Among 11 crystals that contain oxygen, we look for one with a minimum direct gap of 5.1 eV ± 0.1 eV. Candidates are calculated one by one with PBEsol in VASP 6.6.1.

Table: formation energy for each candidate, from earlier calculations.

<table>
<tr><th>candidate</th><th>formation energy (eV/atom)</th></tr>
<tr><td>LiTaO3 (P4/mbm)</td><td>-2.70</td></tr>
<tr><td>SnSiO4 (P2_1/c)</td><td>-2.21</td></tr>
<tr><td>ZrSi2SnO8 (Immm)</td><td>-2.56</td></tr>
<tr><td>ZrHfSnO6 (P3m1)</td><td>-2.89</td></tr>
<tr><td>La2ScGaO6 (P2_1/c)</td><td>-3.23</td></tr>
<tr><td>LuYO2F2 (R3m)</td><td>-4.00</td></tr>
<tr><td>Ca2In2O5 (C2/c)</td><td>-2.14</td></tr>
<tr><td>NaLa3Au2O6 (C2/m)</td><td>-2.39</td></tr>
<tr><td>Al3BiO6 (Pm)</td><td>-2.44</td></tr>
<tr><td>NaCuO (I4/mmm)</td><td>-1.00</td></tr>
<tr><td>Ta2NbTl3B2O12 (Amm2)</td><td>-2.34</td></tr>
</table>

In earlier results for crystals that contain oxygen, formation energies and minimum direct gaps mostly move in opposite directions. A higher formation energy thus suggests a smaller minimum direct gap. The search starts with La2ScGaO6, which gives 4.3 eV. To raise the result, the next crystal has a lower formation energy: LuYO2F2, -4.00 eV/atom, giving 5.1 eV. This matches the target of 5.1 eV, so this crystal is the one sought. The search ends after two runs.